Here is how I found the biaxial strain in the (0001) plane at which Y2AlIn2N5 (R-3m) has a mean nearest-neighbour distance of 2.306 Å, to within 0.002 Å. All runs were done with PET-OMAD-S in UPET 0.3.1. The settings open to us are 0, +1, +2 and +3 %, and no other values can be run.

To begin with I tried 0 %, which gave 2.295 Å.
Since the value was too low and stretching a crystal usually moves its atoms apart, the sensible next step was +2 %. It gave 2.319 Å.
A straight line through the last two runs reaches the target at about +0.9 %, and the nearest setting available is +1 %, which gave 2.307 Å.
Since this lies within the tolerance, the search was complete after three runs.

To keep things in one place, I have collected all of those runs below, in the order they were made.

| strain (%) | mean nearest-neighbour distance (Å) |
|---|---|
| 0 | 2.295 |
| 2 | 2.319 |
| 1 | 2.307 |